## Setting the transverse strain of InAgO2 (R-3m) by means of strain along [1-100] under uniaxial stress

The transverse strain of InAgO2 (R-3m) depends on the strain along [1-100] under uniaxial stress. The aim is a value of 0.3 %, within 0.1 %. The runs use HSEsol in the unnamed plane-wave code. Calculations are available only at -2.4, -1.2, +1.2 and +2.4 %.

Run 1 is at -2.4 % and gives 0.6 %. A result that is too high calls for a change of setting. The change is chosen because a crystal that is stretched in one direction usually shrinks across it. -1.2 % is taken next. It yields 0.3 %. This is within the tolerance. The search ends here.